**Finding the biaxial strain in the (100) plane at which TaNbAs2 (Imm2) reaches a target mean nearest-neighbour distance**

I looked for the biaxial strain in the (100) plane that brings the mean nearest-neighbour distance of TaNbAs2 (Imm2) to 2.6072 Å, within 0.0010 Å, using PBEsol in VASP and trying one setting after another. Runs are possible only at 0, +0.8, +1.6 and +2.4 %, so that is the set of settings to choose from.

My starting point was 0 %, and the result there was 2.5993 Å. The value so far was too low, and since stretching a crystal usually moves its atoms apart, the next setting had to lie on the side that corrects this. I chose +1.6 %, which gave 2.6149 Å. Drawing a straight line through the last two results puts the target at roughly +0.81 %. The closest setting I could use was +0.8 %, and there the result was 2.6075 Å. Since this lies within the tolerance, the search was complete after three runs.

All of the runs described so far are listed below, from first to last.

| strain (%) | mean nearest-neighbour distance (Å) |
|---|---|
| 0 | 2.5993 |
| 1.6 | 2.6149 |
| 0.8 | 2.6075 |